SnSb2Te2Se2 (R-3m): finding the biaxial strain in the (0001) plane that gives the wanted density

The question is at which biaxial strain in the (0001) plane the density of SnSb2Te2Se2 (R-3m) reaches 6.599 g/cm³, within 0.007 g/cm³. I answered it with calculations using PBEsol in VASP. Settings other than -1.6, -0.8, 0, +0.8 and +1.6 % could not be run, so only those values are covered.

At -0.8 %, the first calculation comes out at 6.672 g/cm³. Given that stretching a crystal usually lowers its density and that the result is too high, +0.8 % is next. That run returned 6.600 g/cm³. Close enough: the result is within tolerance, and two runs were needed in total.